Finding a crystal with the required volume per atom among crystals of the NiAs type

We seek, among 8 crystals of the NiAs type, one with a volume per atom of 11.4 Å³ (tolerance 0.1 Å³). Candidates are calculated one by one with EAM in LAMMPS 22 Jul 2025. Each candidate's mean atomic mass is already available and is listed here.

```
candidate,mean atomic mass (u)
AgPt,151.48
CoCu,61.24
FePd,81.13
CoPd,82.68
CoNi,58.81
CoAg,83.40
NiPd,82.56
CoPt,127.01
```

We are guided by earlier results for crystals of the NiAs type: where the mean atomic mass is higher, the volume per atom is mostly larger as well. We begin with CoNi, which gives 11.0 Å³. Too low, so CoCu is tried next, with its higher mean atomic mass of 61.24 u. Result: 11.4 Å³. This crystal therefore meets the requirement, which ends the search.